# Candidates for a given effective electron mass among crystals of space group R3m

The question addressed is which of 10 crystals of space group R3m has an effective electron mass of 0.18 mₑ, within 0.02 mₑ. The effective electron mass is calculated one candidate at a time with PBE+D3(BJ) in the unnamed code.

Values of minimum direct gap from earlier calculations are given below for each candidate.

\begin{tabular}{lr}
\hline
candidate & minimum direct gap (eV) \\
\hline
BiSb3Te3S3 & 0.36 \\
CaMg2HgO4 & 1.46 \\
BiSbTe2S & 0.53 \\
WS2 & 1.92 \\
ZnPbTeSe & 1.18 \\
TaSbC2 & 1.50 \\
GaInSe2 & 0.34 \\
Sb2TeSeS & 0.49 \\
InSe & 0.30 \\
InSb3S6 & 0.43 \\
\hline
\end{tabular}

The selection is guided by a trend seen in earlier results for crystals of space group R3m: where the minimum direct gap is larger, the effective electron mass is mostly larger as well.

A first calculation was made for TaSbC2, giving 0.50 mₑ.

Since the result was too high, GaInSe2 was chosen next for its smaller minimum direct gap of 0.34 eV. A value of 0.08 mₑ was obtained.

The linear estimate based on the last two results is a minimum direct gap of about 0.62 eV. Since BiSbTe2S, with 0.53 eV, comes nearest among the remaining candidates, it was chosen, and 0.22 mₑ was found.

According to a straight line through the last two results, a minimum direct gap of about 0.48 eV is needed. The nearest remaining candidate, Sb2TeSeS (0.49 eV), gave 0.16 mₑ.

Since this crystal meets the target, it is taken as the result of the search, which required four runs.